For BiSbS3 (single layer), the biaxial strain in its plane was sought at which the mean nearest-neighbour distance equalled 2.7682 Å to within 0.0030 Å. The mean nearest-neighbour distance was calculated with PBE using VASP. Runs were possible only at the following settings: 0, +1.5, +3 and +6 %.

At 0 %, the initial calculation yielded 2.7549 Å.

The current value was too low, and because stretching a crystal usually moves its atoms apart, the search turned to the side this implied. At +1.5 % the result was 2.7683 Å.

This met the target of 2.7682 Å within the tolerance, and no further runs were made.